Picking a crystal from crystals that contain copper to match a set formation energy

The task is to pick from 10 crystals that contain copper one whose formation energy is -1.361 eV/atom, to within 0.060 eV/atom. I run AM05 calculations in SIESTA for one candidate after another.

For every candidate the mean atomic mass is known beforehand:

| candidate | structure | mean atomic mass (u) |
|---|---|---|
| LiTi4CuS8 | F-43m | 37.03 |
| InCuSeS | P-4 | 72.35 |
| Mg3Cu2P2S | P4/mmm | 36.75 |
| Mn3CuF8 | P2/m | 31.70 |
| InCu9Sn2 | P-6m2 | 77.01 |
| Cu2Se | antifluorite | 68.69 |
| Al3Cu | I4/mmm | 36.12 |
| InCuSeS | I2_12_12_1 | 72.35 |
| Li2LaYCu4P4 | P-3m1 | 51.65 |
| In2Cu3Ag3 | Pmm2 | 92.99 |

I choose using a trend from earlier results for crystals that contain copper: where the mean atomic mass is higher, the formation energy is mostly higher as well.

I start with InCuSeS (P-4), whose formation energy comes out as -0.405 eV/atom. Too high. I move to a lower mean atomic mass and choose LiTi4CuS8 (37.03 u), which gives -1.359 eV/atom. This crystal meets the requirement, and the search ends.